Target: effective electron mass of 0.36 mₑ, within 0.01 mₑ, among 14 crystals that contain magnesium. Method LDA, program SIESTA 5.4.2, one candidate per run.

The table below lists the band gap for each candidate, as obtained in earlier calculations.

| candidate | structure | band gap (eV) |
|---|---|---|
| Mg2Zn2Br3Cl5 | P1 | 3.87 |
| MgCd2S3 | Pmn2_1 | 1.61 |
| Mg3AsP | Pmm2 | 1.18 |
| Mg2ZnCd3Te2Se4 | Cm | 0.92 |
| MgBe3O4 | Pm | 5.63 |
| MgSiAs2 | Pna2_1 | 1.52 |
| MgCd2Se2S | P2_1 | 1.49 |
| MgAgHBr2 | Pmmm | 2.01 |
| Mg5Se2S3 | R3m | 2.70 |
| MgPb3Se2S2 | Cm | 0.55 |
| Mg2SiO4 | spinel | 5.14 |
| Mg3AsH3 | Pm-3m | 1.80 |
| Mg4AsBr5 | P-62m | 1.91 |
| Na2MgSe2 | Ibam | 2.08 |

Earlier results for crystals that contain magnesium show that those with a larger band gap mostly have a larger effective electron mass. This trend, which holds for crystals that contain magnesium, was used to guide the choice.

First run, Na2MgSe2: effective electron mass 0.20 mₑ.

This is too low, so a crystal with a larger band gap is taken next: Mg2Zn2Br3Cl5, with 3.87 eV. It gives 0.36 mₑ.

This result meets the target of 0.36 mₑ, so the crystal sought has been found, after two runs.